For Nb3Mo3C4 (P4mm), the question is which pressure brings the density to 8.514 g/cm³, within 0.010 g/cm³. Runs with r2SCAN in VASP settle it. We are restricted to the settings 0, 2.5, 5 and 7.5 GPa, since these are the only ones for which calculations can be run.

A first calculation at 0 GPa yields 8.296 g/cm³.

It helps here to recall that pressure raises the density. The value obtained so far is too low, so the next run uses 5 GPa, on the side this indicates, and yields 8.444 g/cm³.

By a linear estimate from the two latest runs the target lies at about 7.4 GPa, so the next run is made at 7.5 GPa, the nearest setting available. It gives 8.515 g/cm³.

This is close enough to the target, and no further run is needed.